# The formation energy of crystals with the cubic perovskite structure: selecting a candidate with a desired value

The search covers 12 crystals with the cubic perovskite structure, of which one with a formation energy of -1.95 eV/atom, to within 0.06 eV/atom, is required. Each candidate is calculated individually with TPSS in VASP. The table below lists the volume per atom of each candidate, taken from earlier calculations.

| candidate | volume per atom (Å³) |
|---|---|
| RbSnBr3 | 40.34 |
| RbHgBr3 | 35.91 |
| CsSrI3 | 54.80 |
| YTiO3 | 11.63 |
| NbPbO3 | 13.47 |
| CsBaI3 | 63.34 |
| YBO3 | 8.34 |
| KGeI3 | 40.87 |
| CsSnI3 | 49.98 |
| KHgF3 | 19.26 |
| PbZrO3 | 14.43 |
| RbGeBr3 | 34.49 |

For crystals with the cubic perovskite structure, earlier results suggest that a larger volume per atom usually accompanies a higher formation energy, and the candidates are chosen with this in mind.

YBO3 is calculated first and gives -2.41 eV/atom.

This result is too low, so a crystal with a larger volume per atom is taken next: KHgF3, with a volume per atom of 19.26 Å³. It gives -1.93 eV/atom.

This crystal is therefore the one sought, and the search ends.